This search fixes the strain along [0001] under uniaxial stress for which Al3Pt2 (P-3m1) reaches a product of resistivity and mean free path of 17.419 ×10⁻¹⁶ Ω m², give or take 0.010 ×10⁻¹⁶ Ω m². Calculations: r2SCAN, the unnamed code. The only settings we can calculate are -0.5, 0, +0.5 and +1 %.

We start at 0 % and get 17.334 ×10⁻¹⁶ Ω m².

That is too low, and one run does not show which way to go. A second run at +0.5 % gives 17.419 ×10⁻¹⁶ Ω m².

The value is close enough to 17.419 ×10⁻¹⁶ Ω m², so the search closes after two runs.